The task is to determine the biaxial strain in the (100) plane at which the band gap of Ca2GeO4 (I4/mmm) reaches 4.88 eV, within 0.02 eV. This is addressed by calculations with HSE06 in VASP 6.6.1. Only the following settings can be evaluated: -0.75, 0, +0.75 and +1.5 %.

An initial run is made at 0 % and gives 5.11 eV. With the value too high and only one run available, the correct direction is unknown. A run at −0.75 % gives 5.22 eV. The linear estimate based on the last two runs is approximately +1.57 %. The closest setting that can be used is +1.5 %, and it yields 4.88 eV. The result is close enough to the target, and the search stops after three runs.

For reference, the complete set of runs is tabulated below in the sequence in which they were carried out.

| strain (%) | band gap (eV) |
|---|---|
| 0 | 5.11 |
| −0.75 | 5.22 |
| 1.5 | 4.88 |